### Selecting among crystals of two elements by bulk modulus

Using PBEsol in the unnamed plane-wave code, we calculate the bulk modulus of 13 crystals of two elements one by one until a value of 207 GPa, within 10 GPa, is found. Values of shortest interatomic distance for all candidates, known from earlier calculations, are collected in the table below.

```
candidate           shortest distance (Å)
YCu (CsCl type)                     2.966
BC5 (I-4m2)                         1.519
Ni3Sn (Pmmn)                        2.501
TiCo (CsCl type)                    2.547
MgO (P6_3/mmc)                      2.017
TiAl2 (Cmmm)                        2.696
TaC (rock salt)                     2.220
WP2 (Cmc2_1)                        2.161
K2S (antifluorite)                  3.177
ZrSi2 (Cmcm)                        2.412
ZnF2 (rutile)                       2.027
Nb3Au (Pm-3n)                       2.587
SrF2 (fluorite)                     2.493
```

For crystals of two elements, earlier results indicate that the bulk modulus is mostly lower where the shortest interatomic distance is larger. This trend guides the search.

The first candidate is ZrSi2, with a calculated bulk modulus of 133 GPa. This is below the target, so a crystal with a smaller shortest interatomic distance is next: WP2, with 2.161 Å. It gives 202 GPa. This crystal meets the target, and no further candidates are examined.